# Search over strain along [001] under uniaxial stress for a target uniaxial stress of MgZn3Cd4O8 (Pm)

At which strain along [001] under uniaxial stress does the uniaxial stress of MgZn3Cd4O8 (Pm) reach -1.703 GPa, within 0.200 GPa? This is determined by calculations with PBEsol in VASP. Runs are possible only at the following settings: -2.4, -1.2, +1.2 and +2.4 %.

Run 1, at +2.4 %: 1.942 GPa. The value so far is too high. Since more stretching needs more tensile stress, the next setting was taken on the side this indicates: +1.2 %, which gave 0.943 GPa. By a straight line through the two latest results, the target lies at about -2.0 %. The run at -2.4 %, nearest to it, gives -1.750 GPa. The result lies within the tolerance of the target, so the search was ended after three runs.

The runs described above are tabulated below in order of execution.

```
strain (%)  uniaxial stress (GPa)
2.4                         1.942
1.2                         0.943
-2.4                       -1.750
```